The aim is to find which of 14 crystals that contain calcium has a maximum zone-centre phonon frequency without LO shift of 299.48 cm⁻¹, to within 20.00 cm⁻¹. The maximum zone-centre phonon frequency without LO shift is calculated with PBEsol in VASP, one candidate at a time. The following table lists the bulk modulus of the candidates, drawn from calculations carried out earlier.

| candidate | structure | bulk modulus (GPa) |
|---|---|---|
| CaZn2SeS2 | Imm2 | 53.0 |
| Ca2PBr | P-6m2 | 36.8 |
| CaLaTiAlO6 | F-43m | 197.6 |
| CaZnO2 | C2/m | 125.6 |
| CaMoN2 | P6_3/mmc | 236.8 |
| CaSnO3 | cubic perovskite | 162.0 |
| CaYAsS | P4/mmm | 71.6 |
| CaMg2BiP | P3m1 | 47.2 |
| CaMg2BiAs | P3m1 | 44.6 |
| CaIr2 | cubic Laves | 186.4 |
| CaHg5 | P6/mmm | 43.7 |
| CaTa2O6 | P-31m | 111.7 |
| SrCa2P2 | P-3m1 | 43.6 |
| Ca2AsCl | R-3m | 35.7 |

The choice is guided by earlier results for crystals that contain calcium: within that group, those with a higher bulk modulus mostly show a higher maximum zone-centre phonon frequency without LO shift.

The first calculation, for CaMoN2, yields 752.38 cm⁻¹. Since the result exceeds the target, CaTa2O6 is chosen next for its lower bulk modulus of 111.7 GPa. Its value is 746.46 cm⁻¹. Too high, so the search moves to a lower bulk modulus. Ca2PBr, at 36.8 GPa, yields 235.42 cm⁻¹. A linear estimate based on the last two results puts the required bulk modulus at about 46.2 GPa. The nearest candidate left is CaMg2BiP, with 47.2 GPa, and the calculation gives 291.93 cm⁻¹. This crystal matches the target within the tolerance and is the one sought.